## A target elastic constant C44 among crystals of space group P-3m1

Which of 9 crystals of space group P-3m1 has an elastic constant C44 of 58 GPa, within 2 GPa? We calculate the elastic constant C44 for one candidate at a time with MACE-MPA-0 in MACE.

From earlier calculations, the candidates have these mean nearest-neighbour distances:

| candidate | mean nearest-neighbour distance (Å) |
|---|---|
| HgPt2Te3 | 2.696 |
| GeSn2S3 | 2.838 |
| NaLiNi4O6 | 2.054 |
| Ta3Cu2 | 2.590 |
| Lu2GaInO6 | 2.151 |
| AlGaIn2O4 | 2.080 |
| Fe5Pd | 2.562 |
| Li6NCl3 | 2.271 |
| Zr3HfW2N6 | 2.244 |

A guide for crystals of space group P-3m1: when the mean nearest-neighbour distance is larger, the elastic constant C44 is mostly lower. Earlier results show this.

The first candidate is Li6NCl3. Its elastic constant C44 comes out as 17 GPa. Since the value is too low, the next candidate has a smaller mean nearest-neighbour distance. That is AlGaIn2O4, with 2.080 Å. Its result is 36 GPa. The value is too low. Next comes NaLiNi4O6, whose mean nearest-neighbour distance is smaller, at 2.054 Å. It gives 57 GPa. The target was 58 GPa, and this crystal meets it. We stop after three runs.